This entry searches 10 crystals that contain sulfur for one with a band gap of 0.93 eV, within 0.10 eV. Candidates are calculated one by one with HSE12s in VASP. The calculations use structures relaxed beforehand with HSE06. Candidates and their known mean atomic mass:

```
candidate    structure  mean atomic mass (u)
Sc2CuAgS4          I-4                 48.70
CaS           P6_3/mmc                 36.07
SnS               Cmcm                 75.38
MgS           wurtzite                 28.18
MnS           wurtzite                 43.50
ScAgS2           I-42d                 54.24
CdZnS2           I-42d                 60.48
Sc2CuAgS4       P222_1                 48.70
ScCuS2           I-42d                 43.16
Zn2Cd3Te3S2        R3m                 91.49
```

For crystals that contain sulfur, earlier results indicate that the band gap is mostly smaller where the mean atomic mass is higher. The search uses this to decide which candidate to try.

Starting with CdZnS2 gives a band gap of 2.72 eV.

This is too high. The next candidate is Zn2Cd3Te3S2, whose mean atomic mass is higher, at 91.49 u. It gives 0.86 eV.

This crystal meets the target. Done.